The mean nearest-neighbour distance of crystals that contain chromium: a screening for a specified value

This search aims to identify, among 12 crystals that contain chromium, one whose mean nearest-neighbour distance equals 1.8284 Å within 0.0200 Å. The mean nearest-neighbour distance of each candidate is computed individually with PBEsol in VASP. Values of mean atomic mass, already available for each candidate, are as follows.

```json
[
  {"candidate": "CrCd2O4 (I4/mmm)", "mean atomic mass (u)": 48.7},
  {"candidate": "Cr2SbTe (P-6m2)", "mean atomic mass (u)": 88.3},
  {"candidate": "CrBC (P-6m2)", "mean atomic mass (u)": 24.9},
  {"candidate": "CrPtO2 (C2/m)", "mean atomic mass (u)": 69.8},
  {"candidate": "CrSbO3 (P4mm)", "mean atomic mass (u)": 44.4},
  {"candidate": "V2CrFe (P4/mmm)", "mean atomic mass (u)": 52.4},
  {"candidate": "Cr3GaFe3Bi (Pm)", "mean atomic mass (u)": 75.3},
  {"candidate": "HfTi5Cr2N8 (I4/mmm)", "mean atomic mass (u)": 39.6},
  {"candidate": "TiCrC2 (R-3m)", "mean atomic mass (u)": 31.0},
  {"candidate": "HfCrCuSe4 (P2/m)", "mean atomic mass (u)": 87.1},
  {"candidate": "TaNbCr4 (P6_3mc)", "mean atomic mass (u)": 80.3},
  {"candidate": "CrFe2Co2Ni7 (P-4m2)", "mean atomic mass (u)": 57.7}
]
```

Earlier results for crystals that contain chromium show that those with a higher mean atomic mass mostly have a larger mean nearest-neighbour distance. This guides the choice of candidates.

1. The first candidate is V2CrFe, with a calculated mean nearest-neighbour distance of 2.4637 Å.
2. The result lies above the target. Moving to a lower mean atomic mass, the next candidate is CrBC (24.9 u), which gives 1.8213 Å.

This satisfies the tolerance, so the crystal is the one sought. The search required two runs in total.